We search 13 crystals of two elements for a density of 4.56 g/cm³, with a tolerance of 0.30 g/cm³. Candidates are calculated one by one using PBEsol in the unnamed code. Below, the candidates are listed with their known mean atomic mass.

<table>
<tr><th>candidate</th><th>mean atomic mass (u)</th></tr>
<tr><td>TaNi (P4/nmm)</td><td>119.82</td></tr>
<tr><td>Fe3Co2 (I4/mmm)</td><td>57.08</td></tr>
<tr><td>AlAs (Cmcm)</td><td>50.95</td></tr>
<tr><td>AlSb (rock salt)</td><td>74.37</td></tr>
<tr><td>AlP (P6_3/mmc)</td><td>28.98</td></tr>
<tr><td>HfO2 (fluorite)</td><td>70.16</td></tr>
<tr><td>TiPd2 (Immm)</td><td>86.90</td></tr>
<tr><td>Si3Sn (R3m)</td><td>50.74</td></tr>
<tr><td>AlN (rock salt)</td><td>20.49</td></tr>
<tr><td>InCu5 (P-62m)</td><td>72.09</td></tr>
<tr><td>FeMo (P4/nmm)</td><td>75.90</td></tr>
<tr><td>InAs (wurtzite)</td><td>94.87</td></tr>
<tr><td>La2Se3 (P-3m1)</td><td>102.95</td></tr>
</table>

Earlier results for crystals of two elements show that those with a higher mean atomic mass mostly have a higher density. This guides the choice of the next candidate.

1. We start with TiPd2 and obtain a density of 9.73 g/cm³.
2. The value is too high. Si3Sn, with a lower mean atomic mass of 50.74 u, comes next and gives 3.61 g/cm³.
3. The last two results, joined by a straight line, point to a mean atomic mass near 56.35 u. Running Fe3Co2, whose mean atomic mass of 57.08 u is the nearest among those left, gives 8.60 g/cm³.
4. Drawing a straight line through the last two results gives a mean atomic mass of about 51.95 u for the target. Next, then, is AlAs (50.95 u), with 4.69 g/cm³.

This crystal is the one that was looked for, and the search ends.